What biaxial strain in the (0001) plane gives AlN (wurtzite) a mean nearest-neighbour distance of 1.8822 Å, within 0.0010 Å? PET-MAD-S 1.6+D3(BJ) calculations in UPET 0.3.1 provide the answer. Calculations are available only at -2.25, -1.5, -0.75 and 0 %.

At -0.75 %, the first run gives 1.8731 Å. The value so far is too low. Since stretching a crystal usually moves its atoms apart, the next setting is 0 %, which gives 1.8817 Å. That lies close enough to the target of 1.8822 Å, and the search stops here.